The minimum optical phonon frequency of TiNbSi2 (Cmmm) depends on the biaxial strain in the (001) plane, and PBEsol runs in GPAW are used to find where it reaches 67.88 cm⁻¹, within 0.40 cm⁻¹. The set of permitted settings is limited to -2.4, -1.2, 0, +1.2 and +2.4 %.

The first run, at 0 %, gives 63.99 cm⁻¹. The value is below the target, and the direction is not yet known. A second run is made at -1.2 %, giving 59.10 cm⁻¹. Drawing a straight line through the last two results puts the target near +1.0 %. The next run uses +1.2 % and gives 66.70 cm⁻¹. The last step was in the right direction but short of the target. The run at +2.4 % yields 67.82 cm⁻¹. With this result inside the tolerance, the workflow finishes after four runs.